# Finding the biaxial strain in the (001) plane that gives ZrSiO4 (I4_1/a) a target minimum direct gap

For ZrSiO4 (I4_1/a), we search for the biaxial strain in the (001) plane that gives a minimum direct gap of 4.039 eV within 0.010 eV, using WC in SIESTA 5.4.2. A prior relaxation with PBE provides the crystal structures for these calculations. Runs exist only at the following settings: -1, -0.5, 0, +0.5 and +1 %.

The search begins at 0 %, which gives 4.136 eV. The value lies above the target. A single run cannot tell the direction, so we try +0.5 % next and obtain 4.085 eV.

From a linear estimate through the last two points, the target lies near +0.95 %. We take +1 %, the nearest setting, and get 4.033 eV. The result is close enough to the target, and no further run is needed.